Finding the biaxial strain in the (0001) plane at which AlInTeSe (P3m1) reaches a target mean nearest-neighbour distance

The question: at which biaxial strain in the (0001) plane does the mean nearest-neighbour distance of AlInTeSe (P3m1) reach 2.670 Å, within 0.001 Å? We answer it with rev-vdW-DF2 calculations in VASP 6.6.1. Runs are possible only at -0.8, 0, +0.8 and +1.6 %.

At +1.6 %, the first run gives 2.675 Å. The current result is too high. We know that stretching a crystal usually moves its atoms apart. So we move to 0 %. The result there is 2.663 Å. From the last two runs, a linear estimate gives about +0.93 %. The closest setting we can use is +0.8 %. This gives 2.669 Å. The result lies within the tolerance, so the search is over.

Below are all the runs from above. They appear in the order in which they were made.

```json
[
  {"strain (%)": 1.6, "mean nearest-neighbour distance (Å)": 2.675},
  {"strain (%)": 0, "mean nearest-neighbour distance (Å)": 2.663},
  {"strain (%)": 0.8, "mean nearest-neighbour distance (Å)": 2.669}
]
```